Search over strain along [010] under uniaxial stress for a prescribed volume per atom in Ta2O5 (Pmm2)

Calculations with PET-OMat-S in UPET 0.3.1 were used to find the strain along [010] under uniaxial stress that brings the volume per atom of Ta2O5 (Pmm2) to 12.68 Å³ within 0.01 Å³. Within this data set, the setting takes the values -3.6, -2.4, -1.2 and 0 % only.

The first run, at −2.4 %, gives 12.60 Å³. It is known that stretching a crystal usually gives it more volume. As the value so far is too low, the next run used −1.2 % and yielded 12.69 Å³. The deviation from the target of 12.68 Å³ is within the tolerance, and the search ends after two runs. Exactly 12.68 Å³ is expected at about −1.33 %, as interpolated between the runs.